Which of these 11 crystals with the rock-salt structure has a lattice parameter a of 5.450 Å, within 0.030 Å? We calculate the lattice parameter a with LDA in GPAW, one candidate at a time.

The mean atomic mass of all candidates is known beforehand and is given in the table.

| candidate | mean atomic mass (u) |
|---|---|
| CeTe | 133.9 |
| TiGe | 60.2 |
| ScGe | 58.8 |
| AsTe | 101.3 |
| YS | 60.5 |
| ZrGe | 81.9 |
| GeS | 52.3 |
| NbP | 61.9 |
| ZrSi | 59.7 |
| ZrC | 51.6 |
| GeSn | 95.7 |

For crystals with the rock-salt structure, earlier results give a useful rule: the mean atomic mass and the lattice parameter a mostly rise together, so a higher mean atomic mass points to a larger lattice parameter a. We let this guide the search.

The search starts at NbP, and the lattice parameter a we obtain is 4.989 Å.

To bring the result up, we pick a crystal with a higher mean atomic mass, namely GeSn at 95.7 u. The calculation gives 5.647 Å.

Fitting a straight line through the last two points, we aim for a mean atomic mass of about 85.6 u. That leads us to ZrGe (81.9 u), which gives 5.365 Å.

After three runs, the search ends without a match. The results so far, together with the rule that guided the search, place the wanted crystal at a mean atomic mass between 81.9 u and 95.7 u, but none of the untried candidates falls in that range. The closest result was that of ZrGe, at 5.365 Å.